The question was which of 10 crystals that contain cadmium reaches a volume per atom of 33.708 Å³ within 0.700 Å³, and we answered it by calculating one candidate at a time with PBEsol in VASP 6.6.1.

For each candidate the mean atomic mass was known beforehand, as the table shows.

| candidate | mean atomic mass (u) |
|---|---|
| HgCdTe2 (P6_3mc) | 142.05 |
| ZnBeCd2Se4 (Pmm2) | 76.89 |
| Zn5CdSe2S4 (Cm) | 60.46 |
| MgCdTe2 (Cm) | 97.98 |
| Li2CdAg3 (P-3m1) | 74.98 |
| CdGeAs4C2 (P-6m2) | 63.59 |
| CdSn3O4 (Pm-3m) | 66.57 |
| Mg8Cd2TeSeS8 (Pm) | 44.12 |
| BaNa2CdSb2 (Pmc2_1) | 89.87 |
| MgCd2Te2S (I-4m2) | 89.40 |

Earlier results for crystals that contain cadmium show that those with a higher mean atomic mass mostly have a larger volume per atom, which guides the choice among these candidates.

1. The first candidate is BaNa2CdSb2, whose volume per atom comes out as 30.470 Å³.
2. The result is under the target, so the next choice was MgCdTe2, with its higher mean atomic mass of 97.98 u. It gives 33.828 Å³.

That is close enough to the target, 33.708 Å³, and the search ends with this crystal after two runs.